## Finding the strain along [0001] under uniaxial stress that gives AlFeBi2O6 (R3) its wanted transverse strain

The task: find the strain along [0001] under uniaxial stress that gives AlFeBi2O6 (R3) a transverse strain of 0.5 %, within 0.1 %. We use PBEsol in GPAW 26.7.0. The available runs use -3, -1.5, +1.5 and +3 %, and nothing lies in between.

The first run, at +1.5 %, gives −0.2 %. The current result is too low. Since a crystal that is stretched in one direction usually shrinks across it, the next run moves to −3 %, which gives 0.5 %. The result falls within the tolerance, which completes the search.